The task is to find, among 9 crystals of space group P-6m2, a crystal whose elastic constant C33 is 453.91 GPa within 10.00 GPa. We use PET-OMat-S in UPET and calculate one candidate after the other.

Earlier calculations give the mean nearest-neighbour distance of each candidate, listed in the table below.

| candidate | mean nearest-neighbour distance (Å) |
|---|---|
| NbCo4W | 2.468 |
| BaLa3P3S | 2.951 |
| HfNbC2 | 2.310 |
| Hf4AlInC2 | 2.472 |
| Al2Ni7Ge2 | 2.371 |
| HfTiAl3C4 | 2.075 |
| ZrCo6Si2Ge4 | 2.419 |
| Al2AgSn2Sb | 2.922 |
| V3Mn3SnPb | 2.529 |

Earlier results tell us something useful here: among crystals of space group P-6m2, the elastic constant C33 is mostly lower when the mean nearest-neighbour distance is larger. The choice of candidates follows this trend.

For Al2AgSn2Sb, our first candidate, the calculation gives 48.22 GPa. The result is below the target. We therefore pick a crystal with a smaller mean nearest-neighbour distance, HfNbC2 (2.310 Å), and get 556.99 GPa. A linear estimate gives a mean nearest-neighbour distance of about 2.434 Å for the target. The nearest remaining candidate is ZrCo6Si2Ge4 (2.419 Å), which gives 447.18 GPa. That is close enough to the target of 453.91 GPa, so the search ends with this crystal after three runs.